The target here is a lattice parameter a of 4.088 Å for CoCu2AuSn4 (P3m1), accepted within 0.003 Å. Runs at different values of the pressure are calculated with PBE in VASP 6.6.1 until one meets it. No run can be made at settings other than 0, 1.5, 3 and 4.5 GPa.

The first run, at 4.5 GPa, gives 4.066 Å.

The next setting follows from the fact that pressure usually shortens the lattice parameters. Since the value so far is too low, the run is made at 3 GPa, and the result is 4.086 Å.

The search is complete after two runs, because this value is within the tolerance.